The question is which of 14 crystals of three elements has a maximum zone-centre phonon frequency without LO shift of 86.62 cm⁻¹, within 20.00 cm⁻¹. The maximum zone-centre phonon frequency without LO shift is calculated for one candidate at a time with revPBE in SIESTA. Earlier calculations provide the volume per atom for all candidates. The table gives them.

| candidate | structure | volume per atom (Å³) |
|---|---|---|
| LiRhO2 | Fd-3m | 10.1 |
| Pb2SeS | Pmm2 | 30.1 |
| Zr4HfN5 | I4/m | 12.3 |
| TaCrC2 | P4/mmm | 10.5 |
| SrHfP2 | R-3m | 23.2 |
| BaRu2Bi2 | I4/mmm | 27.5 |
| TiTaC2 | P4/mmm | 10.9 |
| TiWO4 | Cmmm | 11.2 |
| SrAg4Bi2 | R-3m | 26.3 |
| Mn3AlC | Pm-3m | 11.3 |
| Ta2WN3 | P-62m | 11.5 |
| Al2PN | P-4m2 | 15.3 |
| SnCO4 | I-4 | 13.4 |
| Al3SbAs2 | Imm2 | 26.3 |

Earlier results for crystals of three elements show a trend. Those with a larger volume per atom mostly have a lower maximum zone-centre phonon frequency without LO shift. This guides the choice of candidate.

For Ta2WN3, the first candidate, the maximum zone-centre phonon frequency without LO shift is 642.34 cm⁻¹. This is above the target. The next candidate should have a larger volume per atom. The choice is Pb2SeS (30.1 Å³), which gives 97.99 cm⁻¹. This result meets the target of 86.62 cm⁻¹. The search ends with this crystal.